The task is to find, among 14 crystals of space group Pm-3m, one with an entropy at 298 K of 37.03 J/(K·mol of atoms) within 0.90 J/(K·mol of atoms). Each candidate is calculated in turn with PET-OMAD-S in UPET.

For each candidate, earlier calculations provide the volume per atom:

```
candidate	volume per atom (Å³)
Na8Se3S	25.23
ZrNb3C4	11.39
LiAg3Br4	22.50
Sc3AlC	17.83
LuRh3B	14.02
Lu3TiH8	9.19
CaB6	10.05
Zr3NbC4	12.22
Mg8Ge3Sn	22.45
Hf3NbC4	11.88
ScIn3N4	12.27
Ti3NbC4	10.19
Ti4C3N	9.72
Sc3PbB	19.83
```

Earlier results for crystals of space group Pm-3m show that those with a larger volume per atom mostly have a higher entropy at 298 K. This guides the choice of the next candidate. Starting with Lu3TiH8, the result is 13.06 J/(K·mol of atoms). Since the value is too low, the search moves to a larger volume per atom. The choice is Mg8Ge3Sn (22.45 Å³), which gives 32.00 J/(K·mol of atoms). Below the target: a larger volume per atom is needed, and Na8Se3S, at 25.23 Å³, gives 36.51 J/(K·mol of atoms). This is the crystal that was looked for, so the search ends here.